This section determines the biaxial strain in the (0001) plane required for ScIn3O6 (R3) to reach a minimum direct gap of 2.04 eV within 0.01 eV. All runs were performed in SIESTA at the PBE level. Of all conceivable settings, runs are possible only at -2.25, -1.5, -0.75 and 0 %.

The first run, at -0.75 %, gave 1.98 eV. The value falls short of the target, and with a single point the direction of change is unknown. A second calculation at 0 % gave 1.93 eV. A linear estimate from the last two results places the target near -1.65 %. The closest available setting is -1.5 %, which gave 2.01 eV. A straight line through the last two runs reaches the target at about -2.06 %. The nearest available setting, -2.25 %, gave 2.04 eV. The target is thus reached at -2.25 %, with 2.04 eV, after four runs.